We're searching for the pressure that gives AlGa2In3P6 (Pm) a mean nearest-neighbour distance of 2.381 Å, plus or minus 0.003 Å, by running r2SCAN in VASP 6.6.1 at several settings. The set of possible runs is limited to 0, 1.5, 3 and 6 GPa.

Our first setting is 0 GPa, and it gives 2.408 Å. The value so far is too high. We know that pressure usually brings the atoms closer together, so the next setting should lie on the side that corrects this. That points to 1.5 GPa, which gives 2.393 Å.

A straight line through the last two results hits the target at roughly 2.7 GPa. The nearest setting to that is 3 GPa, which gives 2.380 Å. That meets the target of 2.381 Å within the tolerance. The search took three runs in total.

Here are all the runs described above, in the order they were made.

| pressure (GPa) | mean nearest-neighbour distance (Å) |
|---|---|
| 0 | 2.408 |
| 1.5 | 2.393 |
| 3 | 2.380 |